For ZnSiN2 (P3m1), we look for the strain along [1-100] under uniaxial stress that gives a transverse strain of 0.374 % (within 0.040 %). Calculations with PBEsol in SIESTA will tell us. Our choice is limited to -1.6, -0.8, +0.8 and +1.6 %. Any other setting is outside what we can compute.

We begin with a run at +0.8 %. It returns -0.194 %. Physics tells us that a crystal that is stretched in one direction usually shrinks across it. The value is too low, so we step to -1.6 %. The result is 0.389 %. That meets the tolerance. No further runs are needed. For the exact target of 0.374 %, interpolation between the runs gives about -1.538 %.